**Crystals of space group P-4m2 that contain arsenic screened by mean nearest-neighbour distance**

Of 12 crystals of space group P-4m2 that contain arsenic, one with a mean nearest-neighbour distance of 2.724 Å, within 0.020 Å, is sought. Each candidate is calculated in turn with PET-OMAD-S in UPET. Known in advance, the mean atomic mass of every candidate:

```
candidate    mean atomic mass (u)
Al3BAs4                     48.93
Li2Mg2BiAs                  57.73
AlBAs2                      46.91
Li2Zn2AsP                   41.76
Ga3AlAs4                    66.98
InBAs2                      68.87
In3CuAs2Se2                 89.47
GaIn3As4                    89.23
Mg2Ag2SbAs                  76.84
Al3InSb2As2                 73.64
Al2Ga2As3P                  56.14
HfAlTlAs2                  111.94
```

In earlier results for crystals of space group P-4m2 that contain arsenic, the mean nearest-neighbour distance is mostly larger where the mean atomic mass is higher. This is used to select among the candidates.

1. The first candidate is Li2Zn2AsP. Its mean nearest-neighbour distance: 2.485 Å.
2. Since the last result is too low, the next candidate has a higher mean atomic mass: InBAs2, at 68.87 u, giving 2.270 Å.
3. With InBAs2, the result moved away from the target. The rule of thumb fails here, so mean atomic mass is not the only factor. The search continues. Since the last result is too low, the next candidate has a higher mean atomic mass: HfAlTlAs2, at 111.94 u, giving 2.718 Å.

This crystal is the one sought, and the search ends.